# Crystals that contain nitrogen: screening by band gap

Target: a band gap of 2.35 eV ± 0.20 eV, sought among 11 crystals that contain nitrogen. Each candidate is a separate r2SCANh calculation in VASP. All structures were relaxed with PBEsol in an earlier step, and were not relaxed again for these calculations. The mean atomic mass of each candidate is already known and is listed below.

```
candidate	mean atomic mass (u)
Mg4SiGeSn2N8 (P1)	34.21
CsYCdN2 (P222)	72.45
AlN (rock salt)	20.49
Y3Al2InN6 (P31m)	43.30
ScAlInN3 (P3m1)	38.13
AlB3N4 (P3m1)	14.43
Mg2GeSnN4 (Pc)	37.00
Sc3AlN4 (P-6m2)	27.23
Si2N2O (Cmc2_1)	20.04
ScAl2InN4 (P-42m)	33.72
ScInN2 (P3m1)	46.95
```

Earlier results for crystals that contain nitrogen show that those with a higher mean atomic mass mostly have a smaller band gap, and this guided the choice of candidates.

1. The search begins with ScAlInN3, whose band gap comes out at 2.85 eV.
2. With the result too high, the next choice is Y3Al2InN6, which has a higher mean atomic mass (43.30 u). The calculation gives 2.26 eV.

Y3Al2InN6 meets the target with 2.26 eV, after two runs.